### Finding a crystal with a target minimum direct gap among crystals of three elements

Which of the 9 crystals of three elements has a minimum direct gap within 0.100 eV of 3.791 eV? I calculated the candidates in turn with HSE06@PBE, using GPAW. The crystal structures had been relaxed with r2SCAN before these calculations. For guidance, the table gives the known mean atomic mass of every candidate.

| candidate | structure | mean atomic mass (u) |
|---|---|---|
| GeSnO4 | I-4m2 | 43 |
| KPt2S3 | R-3m | 88 |
| Na3SbO4 | P-43n | 32 |
| HgPbTe2 | P3m1 | 166 |
| HfGe3O8 | C2/m | 44 |
| Lu2MgO4 | I4/mmm | 63 |
| CdHg5S6 | P1 | 109 |
| Y2Mg3Bi4 | P-43m | 121 |
| HgPbSe2 | P3m1 | 141 |

Earlier results for crystals of three elements show that those with a higher mean atomic mass mostly have a smaller minimum direct gap, and this is used to guide the choice of candidates.

1. Starting with Na3SbO4, the result is 4.106 eV.
2. That is too high, so the next candidate should have a higher mean atomic mass: GeSnO4, at 43 u. It gave 3.701 eV.

The result agrees with 3.791 eV, which identifies this crystal as the one sought.